### The density of states near the Fermi level of LiNiSO (R3m) as a function of pressure

At which pressure does the density of states near the Fermi level of LiNiSO (R3m) reach 0.55 states/eV per atom, within 0.01 states/eV per atom? We answered this with calculations using PBEsol in Quantum ESPRESSO 7.5. Calculations are available only at 0, 4, 8 and 16 GPa, so the answer is limited to these settings.

A first calculation at 0 GPa yields 0.59 states/eV per atom. With the first run at an extreme setting giving too high a value, there was only one way to go, and 8 GPa was run next, giving 0.52 states/eV per atom. The last two runs, joined by a straight line, suggest roughly 4.6 GPa, and the nearest setting we could use, 4 GPa, yields 0.55 states/eV per atom. That is close enough to the target, 0.55 states/eV per atom, and the search stops here after three runs.